For ZrHfTiN3 (Imm2), we look for the strain along [100] under uniaxial stress that brings the transverse strain to 0.40 %, within 0.04 %. Each setting is calculated with PBEsol, using Quantum ESPRESSO 7.5. Only the following settings can be run: -1.5, -0.75, +0.75 and +1.5 %.

A first calculation at −0.75 % gives 0.20 %.

So far the result is too low. From physics we know that a crystal that is stretched in one direction usually shrinks across it. Following that, the next run is at −1.5 %, which gives 0.40 %. Since this lies within the tolerance, the setting is accepted and the search ends.